We want the thickness of a film with (0001) faces at which SiO2 (P3_221) has a band gap of 3.80 eV, to within 0.01 eV. To find it we run PBEsol in ABINIT 10.8.3 at several settings. Runs are possible only at 5.4, 9.1, 12.7 and 16.3 Å.

A first calculation at 12.7 Å yields 3.77 eV.

We are below the target and do not yet know which way to move. So the next run is at 16.3 Å, which gives 3.80 eV.

This is within the tolerance, and the search is complete after two runs.